This search goes through 13 crystals of three elements, one at a time, until one shows a minimum direct gap of 4.50 eV within 0.10 eV. Method: LDA in VASP. These calculations use structures previously relaxed with PBE. Candidates with their known mean atomic mass:

| candidate | structure | mean atomic mass (u) |
|---|---|---|
| ZrSi2O6 | C222 | 27.0 |
| TiSi2O6 | C222 | 22.2 |
| Ga6AsP5 | Cm | 54.0 |
| Zr4HfO10 | I4/m | 46.9 |
| Al3GaS6 | R3 | 34.3 |
| ZnCd4Te5 | Imm2 | 115.3 |
| MgSeO4 | Cmcm | 27.9 |
| Na2SO | P31m | 23.5 |
| K3Cd2Cl7 | I4/mmm | 49.2 |
| La4Y2O9 | C2/m | 58.5 |
| MgGeO3 | C2/c | 29.0 |
| MgSiO3 | C2/c | 20.1 |
| MgZnO2 | Cm | 30.4 |

Earlier results for crystals of three elements show that those with a higher mean atomic mass mostly have a smaller minimum direct gap. This guides the choice.

The first candidate is K3Cd2Cl7. Its minimum direct gap comes out as 2.56 eV.

To raise the result, the next crystal has a lower mean atomic mass: MgSiO3, at 20.1 u. Its calculation gives 4.46 eV.

The search ends here, with this crystal as the answer.